The question is which share of P replaced by As brings the lattice parameter c of Ga3P2N (Cmc2_1) to 6.0965 Å, within 0.0080 Å. Calculations with PET-OMat-S in UPET answer it. The set of possible settings is limited to 0, 25, 50, 75 and 100 %.

Starting at 50 % yields 6.0521 Å. The value is too low, and one run gives no direction. So the next run is at 75 %. It gives 6.0933 Å. The result lies within the tolerance. No further runs are needed.